# Selection from crystals that contain palladium by maximum zone-centre phonon frequency without LO shift

The aim is to find, among 11 crystals that contain palladium, one with a maximum zone-centre phonon frequency without LO shift of 1653.28 cm⁻¹, within 20.00 cm⁻¹. Candidates are calculated one by one with r2SCAN in the unnamed plane-wave code. Known values of mean atomic mass for the candidates:

| candidate | mean atomic mass (u) |
|---|---|
| BaPd2As2 (P4/mmm) | 100.00 |
| CuPdSn2 (P-3m1) | 101.85 |
| Cu3Pd3Sn2 (P-6m2) | 93.41 |
| Pd3RuSi8 (Pm-3m) | 53.75 |
| LaPdSn (half-Heusler) | 121.35 |
| Ni3Pd (Cu3Au type) | 70.62 |
| HfPdRuSi2 (I-4m2) | 88.43 |
| PdSnH6 (R-3) | 28.90 |
| Li2PdS2 (Immm) | 36.88 |
| CuPd2Sn (P4/mmm) | 98.77 |
| Li2PdO2 (Immm) | 30.46 |

Earlier results for crystals that contain palladium show that those with a higher mean atomic mass mostly have a lower maximum zone-centre phonon frequency without LO shift. This guides the choice.

The search starts with Li2PdO2, which gives 623.33 cm⁻¹.

The result falls short of the target. Next is a crystal with a lower mean atomic mass, PdSnH6 (28.90 u), which gives 1661.89 cm⁻¹.

The target value 1653.28 cm⁻¹ is met by this crystal, and the search stops.